Using PBEsol+D3(BJ) in the unnamed plane-wave code, we searched for the thickness of a film with (110) faces at which the ionisation energy of BP (zinc blende) came to 5.53 eV, within 0.01 eV. Because runs were possible at 6.4, 8, 9.6 and 11.3 Å only, the search was restricted to this set of settings.

The first run, at 8 Å, gave 5.65 eV. The value was above the target. Since one run could not show the direction, a second run was made at 11.3 Å, which gave 5.53 eV. This met the target of 5.53 eV within the tolerance, so the search was complete.